For Ba2TiSnO6 (P4/mmm), we look for the pressure at which the density comes to 7.009 g/cm³, allowing 0.030 g/cm³ either way. We use PBEsol in VASP for each calculation. Only the settings 0, 4, 8 and 16 GPa can be used for the runs, so we have to pick from this list.

We start at 16 GPa and get 7.285 g/cm³.

The current result is too high. We can use what we know, namely that pressure raises the density, to pick 4 GPa as the next setting. It gives 6.878 g/cm³.

A linear estimate based on the last two runs points to about 7.9 GPa. At 8 GPa, the nearest available setting, the result is 7.023 g/cm³.

We have hit the target of 7.009 g/cm³ closely enough, so no more runs are needed. In total the search took three runs.